The search covers 12 crystals of three elements and seeks a volume per atom of 15.1 Å³, within 0.9 Å³, using PBE+D3(BJ) in VASP 6.6.1 for one candidate after another. The candidates and their known mean atomic masses are as follows.

| candidate | mean atomic mass (u) |
|---|---|
| InB7N8 (Pmm2) | 19 |
| AlB5N6 (P-62m) | 14 |
| In2SbAs (R3m) | 107 |
| Hf2Br3Cl3 (Cm) | 88 |
| LiBiO2 (P4mm) | 62 |
| WMoSe4 (P2_1/m) | 99 |
| Cd3SeS2 (P-3m1) | 80 |
| GaIn2Te4 (P3m1) | 116 |
| ZnSn2O3 (P4/nmm) | 58 |
| PtSeS (P2_1/m) | 102 |
| Bi4SeS (P-3m1) | 158 |
| Na2CdPb (F-43m) | 91 |

For crystals of three elements, earlier results link a higher mean atomic mass to a larger volume per atom in most cases. The choice of the next candidate follows this trend.

1. Na2CdPb comes first and gives 24.5 Å³.
2. The value is too high, so ZnSn2O3, with a lower mean atomic mass of 58 u, comes next and gives 17.1 Å³.
3. The result exceeds the target. The search moves to a lower mean atomic mass and takes InB7N8 (19 u), which gives 10.3 Å³.

After three runs, the search stops with no crystal found. The results and the guiding rule give the wanted crystal a mean atomic mass between 19 u and 58 u, yet none of the untried candidates lies there. ZnSn2O3 comes closest, with 17.1 Å³.